**Adjusting the minimum direct gap of InS (C2/m) by varying the number of layers**

A search was made for the number of layers at which the minimum direct gap of InS (C2/m) equals 2.0 eV to within 0.1 eV, using r2SCAN+D4 as implemented in the unnamed code. Only the settings 1, 2, 3 and 5 layers can be examined, as the runs are restricted to these values.

At 1 layer, the initial run yields 2.7 eV. With the first run placed at one end of the range of settings and its result too high, the remaining candidates all lay on one side, and the following run, at 2 layers, gave 2.5 eV. A further step in the same direction, to 3 layers, yields 2.3 eV. Since the change was in the right direction but too small, a run at 5 layers follows, which gives 2.0 eV. This is close enough to the target of 2.0 eV, and the search ended after four runs.